**Finding the pressure that gives ZrHf3N2 (Amm2) a chosen density**

Which pressure gives ZrHf3N2 (Amm2) a density of 12.06 g/cm³ within 0.06 g/cm³? Runs with AM05 in SIESTA answer this. Calculations can be run at 0, 5, 10, 15 and 20 GPa and at no other settings.

First run at 5 GPa gives 12.16 g/cm³.

The value so far is too high. Since pressure raises the density, the next setting is 0 GPa, which gives 11.88 g/cm³. No setting meets the target of 12.06 g/cm³. The neighbouring settings 0 GPa and 5 GPa bracket it, but neither is within tolerance. Closest is 5 GPa with 12.16 g/cm³. A linear interpolation reaches the target at about 3.2 GPa.